# Which of the crystals of space group R-3 has the wanted band gap

The question is which of 12 crystals of space group R-3 reaches a band gap of 2.7 eV within 0.2 eV. Each candidate gets its own r2SCAN calculation in VASP 6.6.1. The crystal structures were relaxed beforehand with PBEsol, not with the method used here.

Below are the candidates with their known mean atomic mass.

| candidate | mean atomic mass (u) |
|---|---|
| SiPbB2O6 | 35 |
| La2InFeO6 | 54 |
| Si | 28 |
| Y2TeO6 | 45 |
| AlGaSe3 | 67 |
| TiZnCl6 | 41 |
| AgNbO3 | 50 |
| GePbB2O6 | 40 |
| SnPbB2O6 | 44 |
| ScAl3O6 | 22 |
| Ir3WO8 | 74 |
| LiTaO3 | 47 |

Among crystals of space group R-3, a higher mean atomic mass has mostly gone with a smaller band gap in earlier results, so I let that guide which candidate to try.

Starting with La2InFeO6, I obtain a band gap of 1.4 eV.

To bring the value up I go to a lower mean atomic mass: SnPbB2O6 at 44 u gives 3.9 eV.

Drawing a straight line through the two most recent results, the target corresponds to a mean atomic mass of roughly 49 u. Of the candidates left, AgNbO3 (50 u) is nearest, and its result is 2.6 eV.

So this is the one, found after three runs.